Here 13 crystals of space group I4/mmm are screened for a mean nearest-neighbour distance of 2.47 Å, within 0.03 Å. The mean nearest-neighbour distance of each candidate is computed separately with PW91 in SIESTA. The candidates and their known mean atomic masses are listed below.

<table>
<tr><th>candidate</th><th>mean atomic mass (u)</th></tr>
<tr><td>ScAg2</td><td>86.9</td></tr>
<tr><td>BaHg2P2</td><td>120.1</td></tr>
<tr><td>Li2YB2C</td><td>22.7</td></tr>
<tr><td>Ba3In2Cl2O5</td><td>66.0</td></tr>
<tr><td>BaCu2S2</td><td>65.7</td></tr>
<tr><td>BaO2</td><td>56.4</td></tr>
<tr><td>Sr2HgN2</td><td>80.8</td></tr>
<tr><td>Ta2O5</td><td>63.1</td></tr>
<tr><td>Sr2CaN2</td><td>48.7</td></tr>
<tr><td>TiTaMo10</td><td>99.0</td></tr>
<tr><td>BaCu2Se2</td><td>84.5</td></tr>
<tr><td>Ba2ZrO4</td><td>61.4</td></tr>
<tr><td>Ba2TiO4</td><td>55.2</td></tr>
</table>

The choice of candidates rests on earlier results for crystals of space group I4/mmm. In these, the mean nearest-neighbour distance is mostly larger where the mean atomic mass is higher.

ScAg2 is calculated first. The result is 2.91 Å. Since the result lies above the target, a crystal with a lower mean atomic mass is taken next: Ba2TiO4, at 55.2 u, which gives 2.23 Å. A straight line through the last two points indicates a mean atomic mass of about 66.4 u, and Ba3In2Cl2O5, whose mean atomic mass of 66.0 u is the nearest among the rest, returns 2.48 Å. The result meets the target of 2.47 Å within the tolerance. This crystal is the one sought, and the search ends after three runs.